Among 17 crystals of space group Pm, the one with a maximum zone-centre phonon frequency without LO shift of 303 cm⁻¹, within 20 cm⁻¹, was sought. The maximum zone-centre phonon frequency without LO shift was calculated for one candidate at a time with PBEsol in GPAW. Values of the volume per atom, obtained in earlier calculations, are available for all candidates and are listed below.

| candidate | volume per atom (Å³) |
|---|---|
| Mg4ZnCdAs4 | 20.56 |
| ZnSnSe2 | 25.65 |
| GeSnTe2 | 28.89 |
| Cd3HgTe3S | 31.59 |
| In4SeS3 | 23.57 |
| Mg4CdHgAs4 | 21.41 |
| Ge4Te3Se | 25.20 |
| SiGe | 21.44 |
| Al2In2BiP3 | 25.33 |
| CdGeH2O4 | 8.92 |
| Al4SbAs2P | 23.70 |
| MgZn2CdO4 | 12.80 |
| ZnCd3Se4 | 26.50 |
| Al8As5P3 | 22.01 |
| GeSnS2 | 21.16 |
| Al8SbAs7 | 23.66 |
| Bi3Sb | 33.43 |

Earlier results for crystals of space group Pm show that those with a larger volume per atom mostly have a lower maximum zone-centre phonon frequency without LO shift. This relation was used to guide the choice of candidates. First, MgZn2CdO4 was calculated, yielding a maximum zone-centre phonon frequency without LO shift of 581 cm⁻¹. The target having been exceeded, Mg4ZnCdAs4 was chosen for its larger volume per atom of 20.56 Å³. Its calculation gave 296 cm⁻¹. This crystal was therefore identified as the one sought, after two runs.